Finding the thickness of a film with (11-20) faces at which Mg2Zn2SeS3 (P3m1) reaches a given mean nearest-neighbour distance

The task is to find the thickness of a film with (11-20) faces at which Mg2Zn2SeS3 (P3m1) has a mean nearest-neighbour distance of 2.3047 Å, within 0.0020 Å, using r2SCAN in the unnamed code. Calculations are available only at the following settings: 3.9, 5.9, 7.9 and 9.9 Å.

The first run, at 5.9 Å, gives 2.3333 Å.

This is too high, and one run does not show which way to go. A second run at 3.9 Å gives 2.3048 Å. The target of 2.3047 Å is thus met within the tolerance, and the search stops here.